This study searches for the isotropic strain that brings the band gap of Ge (diamond) to 0.50 eV, to within 0.02 eV, using r2SCAN calculations in the unnamed plane-wave code. Runs can be performed at -2.5, -2, -0.5 and 0 %, and at no settings in between.

At −2.5 %, the first calculation gives a value of 0.69 eV. The opening run sat at one end of the available settings, and the value it produced was too high. The remaining candidates all lie on one side, so −2 % comes next. Its result is 0.65 eV. A linear estimate from the last two results places the target near −0.12 %, so the next run is at 0 %, the closest available setting. It yields 0.36 eV. A straight line through the last two runs reaches the target at about −0.97 %. The nearest available setting is −0.5 %, which gives 0.49 eV. Since this falls within the tolerance, the search is finished.